I searched for the biaxial strain in the (001) plane that gives AlGaO3 (C2/m) a density of 4.71 g/cm³, accepting a deviation of 0.01 g/cm³. All runs used PBEsol with Quantum ESPRESSO. The available settings are limited to -0.75, 0, +0.75 and +1.5 %, so the answer has to be taken from among these.

At 0 %, the calculation gives 4.76 g/cm³.
At this point the result is too high. It is known that stretching a crystal usually lowers its density, so the search moves to +0.75 %. This gives 4.71 g/cm³.
This meets the target within the tolerance. The search is complete after two runs.